NaLiCl2 (P4/mmm): determination of the biaxial strain in the (001) plane that yields a specified minimum direct gap

The target is a minimum direct gap of 5.399 eV ± 0.010 eV for NaLiCl2 (P4/mmm). The biaxial strain in the (001) plane is varied, and each setting is evaluated with PBEsol in Elk. All structures were relaxed beforehand with PBE, and these geometries were kept for the present calculations. The runs are restricted to the settings -4.5, -3, -1.5 and 0 %.

The first setting tested was 0 %, giving 5.243 eV. A value that was too low was obtained with the first run, which used an extreme setting. Settings on one side only are left to be tried. −1.5 % was run next and yielded 5.317 eV. A linear estimate from the last two results places the target near −3.2 %. The closest available setting is −3 %, which gave 5.394 eV. With 5.394 eV at −3 %, the target is met, and the search ends after three runs.